**Which of the crystals that contain silicon has the wanted volume per atom**

Among 10 crystals that contain silicon, we looked for one with a volume per atom of 11.9 Å³, allowing 0.4 Å³, and evaluated the candidates one by one with PBEsol in VASP 6.6.1.

Below, each candidate is shown with its known mean atomic mass.

```
candidate             mean atomic mass (u)
Si4GeSnC4 (P3m1)                     35.17
Si3C5 (P3m1)                         18.04
Hf3TiSi2Ge2 (Fmmm)                   98.10
CoPt3Si2Ge2 (Pm)                    105.70
MgSiSb2 (P4/mmm)                     73.98
La3Si2F (P-4m2)                      81.98
CuSiC (half-Heusler)                 34.55
Fe2Co4AgSi (R-3m)                    60.42
CoNi2PdSi8 (Cm)                      42.28
SiSnPbC (Pmm2)                       91.50
```

The choice is guided by earlier results for crystals that contain silicon, in which a higher mean atomic mass mostly came with a larger volume per atom. For Si3C5, the first candidate, the volume per atom is 9.0 Å³. This is too low, so we turned to a crystal with a higher mean atomic mass: CuSiC, whose mean atomic mass is 34.55 u, gives 11.7 Å³. The target, 11.9 Å³, is thus matched within the tolerance, and the search ends with this crystal after two runs.